The question addressed here is at which strain along [110] under uniaxial stress the volume per atom of ZnCu2GeS4 (I-4) reaches 18.31 Å³, within 0.01 Å³, and calculations with GPAW 26.7.0 at the PBEsol level are used to answer it. Because runs can be performed only at -3, -2, -1 and 0 %, the discussion that follows is confined to these settings.

The opening run is made at -1 % and returns 18.23 Å³.

The result so far was too low, and since stretching a crystal usually gives it more volume, the next run used 0 %, which gave 18.31 Å³. This value is within the tolerance of the target, so no further runs were needed, and the search was complete after two runs.